Target: isotopically pure lattice thermal conductivity at 300 K of BAs (zinc blende) equal to 1075.0 W/(m K), within 7.0 W/(m K). The biaxial strain in the (110) plane needed is found from PET-OMat-S calculations in UPET. No settings other than -1, 0, +1 and +2 % can be run.

Starting at 0 %, a value of 1207.3 W/(m K) is found. Too high, but one run does not show which way to go. At -1 %, 1225.9 W/(m K) is obtained.

Moving the other way, to +2 %, a value of 1077.6 W/(m K) is obtained. This meets the target of 1075.0 W/(m K) within the tolerance. No further runs were made.